Searching films that contain strontium for a given ionisation energy

Among 9 films that contain strontium, one with an ionisation energy of 7.40 eV, within 0.10 eV, is wanted. Calculations with LDA in Quantum ESPRESSO 7.5 treat one candidate at a time. The following table gives the band gap of the candidates. The values come from earlier calculations.

<table>
<tr><th>candidate</th><th>crystal structure</th><th>film</th><th>band gap (eV)</th></tr>
<tr><td>SrAgAs(11-20)</td><td>P6_3/mmc</td><td>8.9 Å</td><td>0.204</td></tr>
<tr><td>BaSrCuO3(010)</td><td>Imm2</td><td>8.0 Å</td><td>0.764</td></tr>
<tr><td>Sr2CaF6(11-20)</td><td>P-3m1</td><td>3.9 Å</td><td>6.018</td></tr>
<tr><td>SrTiO3(100)</td><td>I4/mcm</td><td>10.9 Å</td><td>2.576</td></tr>
<tr><td>Sr2MgWO6(100)</td><td>I4/m</td><td>5.5 Å</td><td>2.739</td></tr>
<tr><td>Sr3Ca2O5(010)</td><td>C2/m</td><td>5.2 Å</td><td>1.324</td></tr>
<tr><td>Sr2ZrTiO6(100)</td><td>I4/m</td><td>5.6 Å</td><td>3.657</td></tr>
<tr><td>SrS(001)</td><td>rock salt</td><td>11.8 Å</td><td>2.203</td></tr>
<tr><td>Sr2HfTiO6(100)</td><td>I4/m</td><td>8.3 Å</td><td>3.052</td></tr>
</table>

Earlier work on films that contain strontium shows a common tendency. Those with the larger band gap mostly also have the higher ionisation energy. The next candidate is chosen with this in mind.

1. The search starts with SrTiO3(100). The result is 6.64 eV.
2. Since the value is too low, the next candidate should have a larger band gap. For Sr2HfTiO6(100) (3.052 eV), the result is 6.46 eV.
3. Contrary to the rule of thumb, Sr2HfTiO6(100) takes the result further from the target. Other factors besides the band gap must play a part. We go on. The next candidate, Sr2ZrTiO6(100), has a larger band gap of 3.657 eV, since the last result was too low. It gives 5.73 eV.
4. Against the rule of thumb, Sr2ZrTiO6(100) lies further from the target than before. The band gap is therefore not the only influence. The search goes on. Since the value is too low, the next candidate should have a larger band gap. For Sr2CaF6(11-20) (6.018 eV), the result is 7.42 eV.

The tolerance is satisfied. The search ends with this crystal.